### Search among films with (110) faces for a given ionisation energy

Which of 12 films with (110) faces has an ionisation energy of 8.023 eV, within 0.050 eV? Runs with PBEsol+D3(BJ) in GPAW test one candidate at a time. These calculations start from structures relaxed with another method, r2SCAN.

Earlier calculations give the band gap of each candidate. The table lists them.

```
candidate	crystal structure	film	band gap (eV)
InSb(110)	zinc blende	13.8 Å	0.5
CsKF2(110)	P4/mmm	11.4 Å	4.5
Ga2SeS(110)	Pmn2_1	10.4 Å	1.4
GaSb(110)	zinc blende	8.6 Å	0.6
HgS(110)	zinc blende	16.6 Å	0.3
MgTe(110)	rock salt	16.7 Å	0.4
SrCaPCl(110)	P4/mmm	6.1 Å	1.2
Li2SiO3(110)	Cmc2_1	9.3 Å	4.3
CdGeAs2(110)	I-42d	8.4 Å	0.6
Rb2SiF6(110)	Fm-3m	11.9 Å	6.7
GaAs(110)	zinc blende	12.1 Å	0.9
CuBr(110)	zinc blende	8.1 Å	1.3
```

Earlier results for films with (110) faces show a trend. Those with a larger band gap mostly have a higher ionisation energy. This guides the choice of candidates.

The first candidate, Li2SiO3(110), gives 5.652 eV. This is too low. The next choice is Rb2SiF6(110), whose band gap is larger, at 6.7 eV. It gives 8.007 eV. The result is within the tolerance. This crystal is the answer. The search took two runs.